The aim was to find the biaxial strain in the (100) plane at which the minimum direct gap of Sc3AlGa2N6 (Cm) reached 2.426 eV, within 0.010 eV. This was done with PBE calculations in the unnamed code. Only the settings -0.8, 0, +0.8 and +1.6 % were available for the runs.

At +0.8 %, the first run gave 2.336 eV.

The value was too low. Since one run alone did not show which way to go, a second run followed at 0 %, giving 2.430 eV.

This met the target within the tolerance, which concluded the search.

Interpolation between the runs put the setting for exactly 2.426 eV at about +0.034 %.